Search among 12 crystals of space group P3m1 for a lattice parameter a of 4.5407 Å, tolerance 0.0400 Å. Method: PET-OMat-S+D3(BJ) in UPET, one candidate per run. The search starts from the known mean atomic mass of each crystal, listed here.

| candidate | mean atomic mass (u) |
|---|---|
| Ga4In4Se5S3 | 77 |
| Cd4TeSe3 | 102 |
| GaB2As3 | 53 |
| ZnCdHgSe3 | 103 |
| W4SeS7 | 87 |
| ZrSn2Se2S4 | 68 |
| Hg3Te2Se | 156 |
| Mg2TeS | 52 |
| Ga2BAs3 | 63 |
| ScAl2InN4 | 34 |
| HfSnSeS3 | 79 |
| GaInTe2 | 110 |

Earlier results for crystals of space group P3m1 show that a higher mean atomic mass mostly goes with a larger lattice parameter a. This guides the choice.

First candidate: W4SeS7. Its lattice parameter a is 3.1679 Å. The result is below target. We move to a higher mean atomic mass and pick GaInTe2 (110 u). Result: 4.2048 Å. Below target. Next candidate: Hg3Te2Se, whose mean atomic mass is higher at 156 u. Result: 4.5517 Å. This is the crystal that was looked for. The search ends after three runs.